Target: a minimum direct gap of 3.414 eV ± 0.007 eV for Li6ZnO4 (P4_2/nmc). The setting varied is biaxial strain in the (001) plane, and each run is an LDA (VWN) calculation in FLEUR MaX-R8.1. Before these calculations, all geometries had been optimised using PBE. The available settings are limited to 0, +0.5, +1 and +1.5 %.

The search begins at 0 %, which yields 3.555 eV.

The first run used a setting at one end of the available range, and its value was too high. Only settings on one side therefore remain, and the next is +0.5 %, which gives 3.505 eV.

Drawing a straight line through the last two results puts the target near +1.41 %. At +1.5 %, the nearest setting available, the value is 3.411 eV.

That lies close enough to 3.414 eV, and the search stops after three runs.